The mean nearest-neighbour distance of TiSiC2 (P3m1) depends on the biaxial strain in the (0001) plane. Using PBE in Quantum ESPRESSO, we search for the setting that brings it to 1.9567 Å, within 0.0010 Å. Each run must use one of the following settings: 0, +1.2, +2.4 and +3.6 %.

A first calculation is made at 0 %. The result is 1.9424 Å.

It is known that stretching a crystal usually moves its atoms apart. With the present value too low, the search therefore continues with +2.4 %, and the result is 1.9560 Å.

This result lies within the tolerance of the target, and the search ends here.